A crystal with a band gap of 4.8 eV (tolerance 0.2 eV) is sought among 8 crystals of two elements. Each candidate is calculated in turn, using LDA in Quantum ESPRESSO. Geometries: relaxed earlier with PBE.

Known mean atomic masses of the candidates:

<table>
<tr><th>candidate</th><th>structure</th><th>mean atomic mass (u)</th></tr>
<tr><td>GaFe3</td><td>Fm-3m</td><td>59.31</td></tr>
<tr><td>CO2</td><td>P4_12_12</td><td>14.67</td></tr>
<tr><td>NaPt2</td><td>cubic Laves</td><td>137.72</td></tr>
<tr><td>PbSe</td><td>rock salt</td><td>143.09</td></tr>
<tr><td>CoSb2</td><td>Pa-3</td><td>100.82</td></tr>
<tr><td>NbMo4</td><td>Fmmm</td><td>95.34</td></tr>
<tr><td>Li2O</td><td>antifluorite</td><td>9.96</td></tr>
<tr><td>TiO2</td><td>P3_121</td><td>26.62</td></tr>
</table>

Previous results show that, for crystals of two elements, the mean atomic masses and band gaps mostly move in opposite directions: a higher mean atomic mass goes with a smaller band gap. The choice was made accordingly. PbSe is calculated first: 0.3 eV. The value falls short of the target. A lower mean atomic mass is chosen, that of GaFe3 (59.31 u), giving 0.0 eV. GaFe3 does not follow the rule of thumb: its result moved away from the target. Factors besides the mean atomic mass matter. Search continued. To raise the value, Li2O is calculated (mean atomic mass 9.96 u, lower): 4.8 eV. Li2O gives 4.8 eV, which is accepted.